# Search among crystals of space group C2/m for a given effective hole mass

Which of 9 crystals of space group C2/m has an effective hole mass of 0.437 mₑ, within 0.060 mₑ? The effective hole mass is calculated with r2SCAN+rVV10 in VASP 6.6.1, one candidate at a time.

Earlier calculations give the following minimum direct gap for the candidates.

```
candidate    minimum direct gap (eV)
Ge2OF2                          3.63
GeSnO3                          1.18
B2PN                            1.47
GeBiSbTe4                       0.57
PtSnSe2S2                       1.17
Bi4Sb2Te8S                      0.41
Zn3Bi2S2Cl8                     3.14
Cd3Bi2S2Cl8                     3.07
NiPS3                           1.65
```

The choice is guided by earlier results for crystals of space group C2/m: where the minimum direct gap is larger, the effective hole mass is mostly larger as well.

GeBiSbTe4 is run first and yields 0.108 mₑ. Below the target. A larger minimum direct gap is tried with PtSnSe2S2 (1.17 eV), which gives 0.411 mₑ. The match to 0.437 mₑ identifies this crystal as the one sought. Two runs were made in all.